How the uniaxial stress of Si2GeSn (R3m) responds to strain along [0001] under uniaxial stress

The aim is to find the strain along [0001] under uniaxial stress at which the uniaxial stress of Si2GeSn (R3m) reaches 0.7 GPa, within 0.1 GPa. Calculations with PET-MAD-S 1.6 in UPET 0.3.1 answer this. Only the settings -1, -0.5, +0.5 and +1 % were available for the runs.

The first run, at -0.5 %, gives -0.6 GPa.

The result so far is too low. It is known that more stretching needs more tensile stress. The next run therefore uses +0.5 %. It gives 0.6 GPa.

The result is within the tolerance. No further runs are needed.